### Searching crystals that contain gallium for a target mean nearest-neighbour distance

Goal: find, among 10 crystals that contain gallium, a crystal whose mean nearest-neighbour distance is 2.3790 Å within 0.0100 Å. Calculations use PBE+U in GPAW, one candidate at a time. The mean atomic mass of each candidate is already known and is listed below.

| candidate | structure | mean atomic mass (u) |
|---|---|---|
| GaCuSe2 | P6_3/mmc | 72.8 |
| AlGaHg2O4 | P-3m1 | 70.2 |
| AlGaCu2O4 | P-3m1 | 36.0 |
| GaCuSeO | P3m1 | 57.1 |
| ScGaCu2O4 | P-3m1 | 38.2 |
| GaCuSO | P3m1 | 45.3 |
| GaCuTeO | P3m1 | 69.2 |
| GaCuS2 | P6_3/mmc | 49.3 |
| GaCuO2 | P6_3/mmc | 41.3 |
| AlGaCu2O4 | P2/m | 36.0 |

For crystals that contain gallium, past results show a higher mean atomic mass usually together with a larger mean nearest-neighbour distance. Candidates are picked accordingly. First candidate: GaCuTeO, with a mean nearest-neighbour distance of 2.2094 Å. Since this falls short, a candidate with a higher mean atomic mass is chosen: GaCuSe2 (72.8 u), which returns 2.3769 Å. Close enough to 2.3790 Å. This crystal is the one, found after two runs.